**Tuning the in-plane stress of BN (P6_3/mmc) through the biaxial strain in the (0001) plane**

To find the biaxial strain in the (0001) plane at which BN (P6_3/mmc) attains an in-plane stress of 10.922 GPa, within 2.000 GPa, we performed a series of rVV10 calculations with Quantum ESPRESSO 7.5. Since runs are possible only at -2, -1, +1 and +2 %, the answer is restricted to these values.

The search started from +2 %, which gives a value of 18.721 GPa. It is known that more stretching needs more tensile stress. As the current result was too high, this pointed to −1 % as the next setting, and the run there gave −10.871 GPa. From a linear estimate through the previous two runs, the target should lie at about +1.2 %. The closest setting that can be used is +1 %, and it gives 9.841 GPa. This is close enough to the target of 10.922 GPa to fall within the tolerance, which ended the search.